Using the unnamed code with PBE+D3(BJ), we search for the number of layers giving MoSeS (Cm) a minimum direct gap of 1.214 eV, within 0.020 eV. Runs can only be done at 1, 2, 3 and 5 layers.

A first run at 2 layers returns 1.435 eV. That is too high, and one run does not show which way to go, so a second run follows at 1 layer. It gives 1.593 eV. The result moved away from the target. Going the other way, 3 layers gives 1.334 eV. That moved toward the target without reaching it. Further on, 5 layers gives 1.204 eV. The target of 1.214 eV is thus met within the tolerance after four runs.

Each of the runs just described is listed below, in the order in which it was made.

| layers | minimum direct gap (eV) |
|---|---|
| 2 | 1.435 |
| 1 | 1.593 |
| 3 | 1.334 |
| 5 | 1.204 |